### Search for the biaxial strain in the (001) plane that yields a specified electronic permittivity in GaN (zinc blende)

Calculations with PBEsol, performed in the unnamed code, are used to find the biaxial strain in the (001) plane that brings the electronic permittivity of GaN (zinc blende) to 6.130 within 0.020. Runs can be carried out at -2.4, -1.2, 0, +1.2 and +2.4 % and at no other settings.

The search is started at −1.2 %, which yields 5.944. With the value too low and the direction of change not yet known, a second setting, +1.2 %, is tried. This gives 6.084. Assuming a linear dependence between the last two points, the target would be reached at about +2.0 %. At +2.4 %, the nearest setting available, 6.173 is obtained. Neither +1.2 % nor +2.4 % gives a result within the tolerance of the target, although these neighbouring settings bracket 6.130. The closest result is that of +2.4 %, 6.173. By linear interpolation, the target would be reached at about +1.8 %.